The task: find the share of N replaced by C at which TaMoN2 (Pmm2) has a density of 12.332 g/cm³, within 0.030 g/cm³. We calculate with HSE06 in the unnamed code. We treat the settings as a discrete list: 0, 16.7, 66.7, 83.3 and 100 %. A run at any value outside this list is not possible.

A first calculation at 83.3 % gives 11.762 g/cm³. Too low. With only one run we lack a direction, so we calculate at 16.7 % and find 12.230 g/cm³. A linear estimate from the last two runs points to about 2 %. We run at 0 %, the closest setting we have, and get 12.319 g/cm³. The result matches 12.332 g/cm³ within the tolerance, which ends the search.